We search for the shear strain between [11-20] and [0001] that brings the mean nearest-neighbour distance of MoP (WC type) to 2.430 Å within 0.003 Å, using HSE06 in the unnamed plane-wave code. We can run calculations only at 0, +1.2, +2.4 and +3.6 %.

We start at 0 % and obtain 2.436 Å. The search opens at the extreme end of the range, and the result there is too high. That leaves settings on one side only. We run +2.4 % next and obtain 2.411 Å. The runs at 0 % and +2.4 % enclose the target. A run at +1.2 %, between the two, yields 2.423 Å. The search ends without a match. Settings 0 % and +1.2 % are neighbours and bracket the target of 2.430 Å, yet both results fall outside the tolerance. Setting 0 % comes closest with 2.436 Å. Linear interpolation between the two places the target at about +0.6 %.